The question is at which biaxial strain in the (001) plane the density of Sr2AlPd2 (Fdd2) reaches 5.81 g/cm³, within 0.01 g/cm³, and PBEsol calculations in GPAW 26.7.0 are used to find it. Keep in mind that the available settings are limited to -1, 0, +1 and +2 %.

The search begins at 0 %, which gives 5.75 g/cm³.

Because stretching a crystal usually lowers its density, a result that is too low points toward -1 %. Running that setting gives 5.81 g/cm³.

The result is within the tolerance, which ends the search after two runs.